# Searching films that contain tin for a target ionisation energy

This search goes through 9 films that contain tin until one reaches an ionisation energy of 7.40 eV within 0.10 eV. Calculations use PBE in GPAW 26.7.0, one candidate at a time. For each candidate, the band gap is already known from previous calculations:

```
candidate       crystal structure              film  band gap (eV)
SnO2(100)                  rutile             9.6 Å           1.51
SnSiO4(100)                  P2_1            13.9 Å           2.52
Si5Sn(11-20)                 P3m1   4.0 Å, H-capped           2.06
ZnSnO3(100)                  C2/m             6.3 Å           0.63
SnPbTeS(010)                   Cm             4.4 Å           1.27
MgSnN2(11-20)                P3m1             5.2 Å           0.29
SiGe3Sn2(010)                  Cm   6.4 Å, H-capped           1.18
Mg6SiGeSn(100)               Imm2             4.6 Å           0.49
GeSn(100)                    Pmm2  11.0 Å, H-capped           0.30
```

Previous results for films that contain tin show band gap and ionisation energy rising together in most cases, with a larger band gap usually paired with a higher ionisation energy. This guides the selection.

We start with GeSn(100). Its ionisation energy comes out as 4.46 eV. The value falls short. SnO2(100), with a larger band gap of 1.51 eV, is tried next and gives 8.02 eV. From a linear estimate, the target lies at a band gap of about 1.30 eV. Among the candidates left, SnPbTeS(010) is closest with 1.27 eV, giving 4.71 eV. Status: no hit. The results collected so far and the search rule narrow the band gap of the wanted crystal to between 1.27 eV and 1.51 eV. None of the candidates not yet run lies inside this window. The closest value was 8.02 eV, for SnO2(100).